Which of 13 crystals that contain lead has a transverse speed of sound of 1.818 km/s, within 0.050 km/s? The transverse speed of sound is calculated with PET-OMAD-S in UPET 0.3.1, one candidate at a time.

Values of mean nearest-neighbour distance for the candidates are known from earlier calculations and are given in the following table.

| candidate | structure | mean nearest-neighbour distance (Å) |
|---|---|---|
| GeSnPb2 | P-4m2 | 2.797 |
| Pb4Te3S | Pm-3m | 3.167 |
| Si3Ge3Pb2 | Cm | 2.464 |
| Pb4TeSeS2 | R3m | 3.017 |
| LaSnPb2 | P4/mmm | 3.424 |
| Si5GeSnPb | Cm | 2.450 |
| Si2Ge3Pb | Cm | 2.445 |
| Zn2SnPbSb2As2 | Ama2 | 2.549 |
| Si3Pb | Fmm2 | 2.430 |
| Si14GePb | P-42m | 2.378 |
| GaPt6Pb | P4/mmm | 2.748 |
| Sr2Hf2Pb2As | Cc | 2.868 |
| Pb2SeS | Imma | 2.982 |

For crystals that contain lead, a larger mean nearest-neighbour distance has mostly been found together with a lower transverse speed of sound in earlier results. The next candidate was selected on this basis. Si3Pb is calculated first: 2.314 km/s. Above target, hence a candidate with a larger mean nearest-neighbour distance: GaPt6Pb (mean nearest-neighbour distance 2.748 Å) gives 1.651 km/s. From a straight line through the latest two points, a mean nearest-neighbour distance of about 2.668 Å is expected. Zn2SnPbSb2As2 (2.549 Å) is calculated next: 1.796 km/s. This result meets the target of 1.818 km/s, so the crystal sought has been found, after three runs.